## Adjusting pressure to reach a target density of states near the Fermi level in CoMo2 (fluorite)

This search looks for the pressure that brings the density of states near the Fermi level of CoMo2 (fluorite) to 1.360 states/eV per atom within 0.005 states/eV per atom. All runs use PBE in ABINIT 10.8.3. For now, the runs are limited to the settings 0, 2.5, 5 and 10 GPa.

The first run, at 10 GPa, gives 1.276 states/eV per atom.

Too low at the extreme setting means the remaining settings are all on one side. The next run uses 2.5 GPa and returns 1.357 states/eV per atom. That is close enough to 1.360 states/eV per atom, and the search stops after two runs.